**Identification of a crystal with a target minimum direct gap among crystals of space group R3**

The question to be answered is which of 15 crystals of space group R3 has a minimum direct gap of 1.706 eV, within 0.200 eV. The minimum direct gap is calculated for one candidate at a time with HSE06@PBE in GPAW. Before the values were computed, the structures were relaxed with PBEsol. Values of mean atomic mass, already available for all candidates, are listed here.

```json
[
  {"candidate": "LuAl2GaO6", "mean atomic mass (u)": 39.5},
  {"candidate": "Cd2GeSnO6", "mean atomic mass (u)": 51.2},
  {"candidate": "Ga8AsP7", "mean atomic mass (u)": 53.1},
  {"candidate": "Y3GaO6", "mean atomic mass (u)": 43.2},
  {"candidate": "ZnCd5Te6", "mean atomic mass (u)": 116.1},
  {"candidate": "Na2HfMoO6", "mean atomic mass (u)": 41.6},
  {"candidate": "Li2NbSbO6", "mean atomic mass (u)": 32.5},
  {"candidate": "K2NbBiO6", "mean atomic mass (u)": 47.6},
  {"candidate": "CsCdAs3O6", "mean atomic mass (u)": 51.5},
  {"candidate": "ZnCdSi2O6", "mean atomic mass (u)": 33.0},
  {"candidate": "Zn3TeO6", "mean atomic mass (u)": 42.0},
  {"candidate": "Li2NbPO6", "mean atomic mass (u)": 23.4},
  {"candidate": "SiGe", "mean atomic mass (u)": 50.4},
  {"candidate": "MgCdSn2O6", "mean atomic mass (u)": 47.0},
  {"candidate": "AlIn2N3", "mean atomic mass (u)": 49.8}
]
```

Earlier results for crystals of space group R3 show that those with a higher mean atomic mass mostly have a smaller minimum direct gap. This is used to guide the choice of the next candidate. K2NbBiO6 is calculated first. The result is 2.685 eV. Since the result exceeds the target, the next candidate should have a higher mean atomic mass. Ga8AsP7 is chosen (53.1 u), and 0.581 eV is obtained. As the result is too low, AlIn2N3 is taken next, its mean atomic mass of 49.8 u being lower. The calculation gives 1.663 eV. The target of 1.706 eV is met by AlIn2N3, for which 1.663 eV is obtained. In all, three runs were needed.